Among 11 crystals of four elements, we look for a formation energy of -2.261 eV/atom. Anything within 0.090 eV/atom will do. The formation energy comes from SOGGA calculations in VASP 6.6.1, done for one candidate after another. Earlier calculations give the mean nearest-neighbour distance of each candidate. They are listed below.

```
candidate    structure  mean nearest-neighbour distance (Å)
Zn3BeSeS3          R3m                                2.209
Al3GaIn2N6        P3m1                                1.933
TiNbCN            P4mm                                2.149
Cu2HgSnSe4       I-42m                                2.441
CoCu2GeSe4       I-42m                                2.334
Al4CoNi2Cu        Pmmm                                2.470
ZnCu2GeSe4       I-42m                                2.378
Ga2InAsN2         P3m1                                2.089
ZnHg2PbTe4         R3m                                2.779
Ti2Co3PtIr2       C2/m                                2.599
LaYV2O8            I-4                                1.837
```

In earlier results for crystals of four elements, mean nearest-neighbour distance and formation energy mostly rise together. So we pick candidates by their mean nearest-neighbour distance. We begin with ZnCu2GeSe4. Its calculated formation energy is -0.307 eV/atom. Above the target, so the next candidate should have a smaller mean nearest-neighbour distance. Al3GaIn2N6, at 1.933 Å, gives -0.739 eV/atom. Since the value exceeds the target, the next candidate should have a smaller mean nearest-neighbour distance. This is LaYV2O8, at 1.837 Å, which yields -3.021 eV/atom. After three runs, the search stops here. The results so far and the search rule point to a mean nearest-neighbour distance between 1.837 Å and 1.933 Å. None of the untried candidates has a value in that range. The closest result was that of LaYV2O8, at -3.021 eV/atom.